Using RPBE in GPAW, we look for the biaxial strain in its plane at which Hf3SeS5 (single layer) reaches an electron affinity of 4.941 eV, allowing a deviation of 0.004 eV. It is worth keeping in mind that the runs are limited to a fixed set of settings, namely -0.75, 0, +0.75 and +1.5 %.

Our first run is at +1.5 %. It gives 4.888 eV.

Since the first run, made at the end of the range, gave a value that was too low, every setting that could raise it lies on the same side. We take +0.75 % next and find 4.914 eV.

From a straight line through the two latest points, the target should lie near −0.03 %. The closest setting available, 0 %, yields 4.942 eV.

This result is close enough to the target of 4.941 eV, and the search stops after three runs.